At which biaxial strain in its plane does the electron affinity of Bi2Sb2Te3Se3 (single layer) reach 4.76 eV, within 0.02 eV? Calculations with LDA in CP2K 2026.2 answer this. Calculations are available only at -1.6, -0.8, 0, +0.8 and +1.6 %.

The first run is made at 0 %. The result is 4.96 eV. This exceeds the target. A second run is needed to find the direction. At −1.6 %, the value is 4.76 eV. This is within the tolerance, and the search ended.